The aim is a crystal among 12 crystals of four elements whose minimum direct gap is 1.53 eV, within 0.10 eV. The minimum direct gap is obtained with PBEsol in VASP 6.6.1 for one candidate after another.

The following values of formation energy come from earlier calculations on the candidates.

<table>
<tr><th>candidate</th><th>structure</th><th>formation energy (eV/atom)</th></tr>
<tr><td>SrCaHf2O6</td><td>Pmm2</td><td>-3.4279</td></tr>
<tr><td>TlPbBrCl2</td><td>Pmma</td><td>-0.9788</td></tr>
<tr><td>AlGa2BiO6</td><td>Cm</td><td>-1.9549</td></tr>
<tr><td>BaSrCu4O4</td><td>I-4m2</td><td>-1.3856</td></tr>
<tr><td>LuYAl2O6</td><td>R3</td><td>-3.2275</td></tr>
<tr><td>Cs2TlBiCl6</td><td>Fm-3m</td><td>-1.4638</td></tr>
<tr><td>SrHf2PbO6</td><td>Fm-3m</td><td>-3.0533</td></tr>
<tr><td>ZrGa2PbO6</td><td>R32</td><td>-2.0442</td></tr>
<tr><td>MgHfAl2O6</td><td>P4/mmm</td><td>-2.7839</td></tr>
<tr><td>Pb2SbPO6</td><td>Pmm2</td><td>-1.4359</td></tr>
<tr><td>TaNbAl2O8</td><td>P2</td><td>-2.9818</td></tr>
<tr><td>Sr2SeSO2</td><td>R3m</td><td>-1.7569</td></tr>
</table>

Among crystals of four elements, a higher formation energy has mostly gone with a smaller minimum direct gap in earlier results. The search uses this to pick the next candidate. The search starts with Cs2TlBiCl6, which gives 1.75 eV. Since the value is above the target, BaSrCu4O4 is chosen for its higher formation energy of -1.3856 eV/atom. Its result is 1.59 eV. This is the crystal that was looked for, and the search ends.